At which biaxial strain in the (010) plane would the band gap of Bi2O3 (Fdd2) come to 1.52 eV, within 0.01 eV? We answered this with PBEsol runs in VASP. Runs were possible only at -1, 0, +1 and +2 %.

Starting at 0 %, we obtained 1.58 eV.

The value was above the target, and the direction was not yet known, so we tried -1 % next. This gave 1.52 eV.

This was within the tolerance, and the search ended after two runs.